Suppose a maximum zone-centre phonon frequency without LO shift of 667.43 cm⁻¹ is required, within 20.00 cm⁻¹. Which of 14 crystals of space group P6_3/mmc provides it? We calculate candidates one at a time, using UPET with PET-MAD-S 1.6. Earlier calculations give the following values of bulk modulus for the candidates.

| candidate | bulk modulus (GPa) |
|---|---|
| Ti3AlSi2 | 110 |
| Li2MgGa | 32 |
| WMo2N3 | 309 |
| CaCuN | 112 |
| Zr2RuB | 139 |
| Ti3SiB2 | 149 |
| Si | 87 |
| Ta3Al3C5 | 206 |
| AlWN2 | 321 |
| SrPdP | 76 |
| ScTaC2 | 203 |
| Li2MgCd | 28 |
| ZrHfN2 | 217 |
| Sc2Ga | 77 |

Here we rely on earlier results for crystals of space group P6_3/mmc, in which a higher bulk modulus mostly goes together with a higher maximum zone-centre phonon frequency without LO shift.

A first calculation on Si returns 508.62 cm⁻¹. To bring the value up, the next candidate has a higher bulk modulus: Ti3SiB2 (149 GPa). It returns 602.74 cm⁻¹. The last two results, joined by a straight line, point to a bulk modulus of about 192 GPa. Nearest among those left is ScTaC2 (203 GPa), which yields 658.91 cm⁻¹. This is the crystal we were looking for, so the search ends.